To find which of 14 crystals of space group Immm reaches a shear modulus of 22 GPa within 5 GPa, the candidates are calculated one after another with MACE 0.3.16 at the MACE-MPA-0 level.

Earlier calculations provide the volume per atom for every candidate, as summarised below.

```
candidate	volume per atom (Å³)
Sr3Cd2O5	16.7
Na2TiO3	11.0
NiPd2Si6	15.4
Y3SbP2	25.1
Ni3CuSn2	14.9
Ta3NbAl4O16	10.6
Li9Sb2As	16.6
MnFeNi5Pd	12.0
ZrHf2SnO8	12.9
HfV3O8	11.0
Ta3WSi8	14.2
HfTa4C5	11.4
CdPb2Se2S	27.2
Nb2CuSi2	14.3
```

Earlier results for crystals of space group Immm point to a common trend: where the volume per atom is larger, the shear modulus is mostly lower. This relation guided the choice of candidates.

Li9Sb2As is taken as the first candidate and yields 28 GPa. Too high a result leads next to Sr3Cd2O5, whose volume per atom of 16.7 Å³ is larger, and the calculation gives 37 GPa. With Sr3Cd2O5 the search moves away from the target, which indicates that the volume per atom alone does not decide the outcome. As the result exceeds the target, the search turns to a crystal with a larger volume per atom, namely Y3SbP2 (25.1 Å³), and obtains 51 GPa. The result for Y3SbP2 has moved away from the target, contrary to the rule of thumb, so the volume per atom is evidently not all that matters. As the result exceeds the target, the search turns to a crystal with a larger volume per atom, namely CdPb2Se2S (27.2 Å³), and obtains 21 GPa. As this result meets the target within the tolerance, this crystal is the one being looked for, and the search was complete after four runs.